The question is at which thickness of a film with (001) faces the surface energy of TiC (rock salt) comes to 2.171 J/m², within 0.005 J/m². The runs use MACE-MPA-0 in MACE. Runs are possible only at 6.5, 8.7, 10.8 and 13 Å.

Start at 13 Å. The run gives 2.153 J/m². The value from the first run is too low. That run used an extreme setting, so only one direction is left. We take 10.8 Å next. The result is 2.154 J/m².

The value moved toward the target but did not reach it. So the run at 8.7 Å goes further. It gives 2.168 J/m². The target 2.171 J/m² is met within the tolerance. The search ends here.